**Searching crystals that contain copper for a wanted elastic constant C11**

Calculations with PET-OMat-S in UPET, one candidate at a time, should find which of 9 crystals that contain copper has an elastic constant C11 of 117.0 GPa within 4.0 GPa.

Earlier calculations give the volume per atom of each candidate, as the following table lists.

```
candidate    structure  volume per atom (Å³)
Al2Cu3Ag          P3m1                14.088
CuPd2Sn           P3m1                16.972
InCu2Sn          P-6m2                19.202
TaCu         CsCl type                15.105
CoCu2GeTe4       I-42m                26.659
MgCuS2           P-4m2                20.387
CoCu4             R-3m                11.593
Al4Ni3Cu2Ru       P3m1                13.861
CrInCoCu          P4mm                14.604
```

Among crystals that contain copper, a larger volume per atom mostly goes with a lower elastic constant C11, as earlier results show. The search uses this to choose its candidates.

The first candidate, Al4Ni3Cu2Ru, gives 199.0 GPa.

Since the value is too high, we choose InCu2Sn, with a larger volume per atom of 19.202 Å³. The calculation gives 90.5 GPa.

From a straight line through the last two results, the target corresponds to a volume per atom of about 17.898 Å³. Of the crystals left, CuPd2Sn (16.972 Å³) fits best and returns 107.5 GPa.

A linear estimate gives a volume per atom of about 15.726 Å³. TaCu comes nearest among the remaining candidates, with 15.105 Å³, and its result is 188.3 GPa.

The search ends here without a match. The results so far, together with the rule that guides the search, place the wanted crystal at a volume per atom between 15.105 Å³ and 16.972 Å³, but none of the untried candidates falls in that range. The closest result is that of CuPd2Sn, at 107.5 GPa.